**Finding the biaxial strain in the (110) plane that gives BaLiTeF (P4/nmm) a target density**

Target: a density of 5.08 g/cm³ for BaLiTeF (P4/nmm), to within 0.01 g/cm³, by varying the biaxial strain in the (110) plane. Calculations were done with PBEsol in Quantum ESPRESSO. Calculations can only be run at the following settings: -2.4, -1.6, -0.8 and 0 %.

The run at 0 % comes out at 5.03 g/cm³. The current value is too low. As stretching a crystal usually lowers its density, -1.6 % is the sensible next step, and it gives 5.13 g/cm³. A straight line through the last two runs reaches the target at about -0.80 %. The nearest available setting is -0.8 %, which gives 5.08 g/cm³. That meets the tolerance, and the search finishes after three runs.